The minimum direct gap of Ga5In3Se8 (single layer) depends on the biaxial strain in its plane. We seek the setting that gives 2.758 eV, within 0.040 eV, using calculations with HSE06@PBE in GPAW. The geometries were not optimized anew: they had been relaxed beforehand with LDA. Only the settings -2, -1, 0, +1 and +2 % may be used for runs. Intermediate values are not accessible.

A first calculation at -1 % gives a value of 2.921 eV. The result lies above the target. To learn in which direction to move, we make a second run at +1 % and obtain 2.544 eV. Drawing a straight line through the two most recent points, we expect the target at roughly -0.1 %. The closest setting we can use is 0 %. It gives 2.737 eV. This agrees with the target within the tolerance, and the search concludes.